Biaxial strain in its plane as a handle on the mean nearest-neighbour distance of WTe2 (single layer)

So, for WTe2 (single layer), we're looking for the biaxial strain in its plane where the mean nearest-neighbour distance comes out at 2.7719 Å, within 0.0007 Å. Each run is a PBE calculation in SIESTA. Our options for the calculation are -1, -0.5, 0, +0.5 and +1 %. Any answer has to be one of these.

Starting with 0 %, the result is 2.7683 Å. We are too low at this point. The physics helps here: stretching a crystal usually moves its atoms apart. So we move to +0.5 %, and that gives 2.7718 Å. Close enough to 2.7719 Å, and the search ends after two runs.